This search concerns GaP (wurtzite): which share of P replaced by N brings its density to 4.33 g/cm³, within 0.10 g/cm³? Each run is a calculation with PBE in the unnamed plane-wave code. Runs can be carried out at the following settings only: 0, 16.7, 66.7, 83.3 and 100 %.

At 0 %, the first calculation yields 4.01 g/cm³. Since the first run was made at an extreme setting and returned a value that was too low, the search can continue in one direction only. The next run used 16.7 % and gave 4.27 g/cm³. This is within the tolerance, and the search ends here.